Finding a target change in volume per atom among boron-doped crystals that contain nitrogen

This section looks for a change in volume per atom of −2.39 %, within 0.10 %, among 13 boron-doped crystals that contain nitrogen. We compute the change in volume per atom of each candidate separately, with PET-OMat-S in UPET 0.3.1.

For each candidate, the distance to the site's neighbours is known from earlier work. The table collects these results.

```
candidate   crystal structure                     defect  mean distance to neighbours (Å)
TaNbN                    P31m  B-doped, cell of 27 atoms                            2.216
Zr4CN3                   Pmmm  B-doped, cell of 32 atoms                            2.330
GaAl3N4                  P3m1  B-doped, cell of 32 atoms                            1.676
Si3GeSn2N8               Imm2  B-doped, cell of 28 atoms                            1.872
TaNb3N4                 P-6m2  B-doped, cell of 32 atoms                            2.261
Si5GeN8                   I-4  B-doped, cell of 28 atoms                            1.614
ZnSiN2                 Pna2_1  B-doped, cell of 32 atoms                            1.622
ZrTiCN                    R3m  B-doped, cell of 32 atoms                            2.284
CrN                    I4/mmm  B-doped, cell of 32 atoms                            2.064
ZrHfN2                 P4/mmm  B-doped, cell of 32 atoms                            2.292
Si2SnN4                P2_1/m  B-doped, cell of 28 atoms                            1.638
Si2Ge3SnN8               Imm2  B-doped, cell of 28 atoms                            2.056
ZrTi2CN2                 I4mm  B-doped, cell of 30 atoms                            2.256
```

Earlier work on boron-doped crystals that contain nitrogen shows a trend. A larger distance to the site's neighbours mostly comes with a larger change in volume per atom. The next candidate is chosen with this in mind.

The search begins with B-doped TaNb3N4, which gives a change in volume per atom of 0.90 %. The result is too high. We turn to a smaller distance to the site's neighbours and choose B-doped Si2SnN4 (1.638 Å). It yields −2.25 %. This lies above the target. We therefore try B-doped Si5GeN8, whose distance to the site's neighbours is smaller, at 1.614 Å. Its result is −2.37 %. This crystal meets the target of −2.39 %. No more candidates need testing.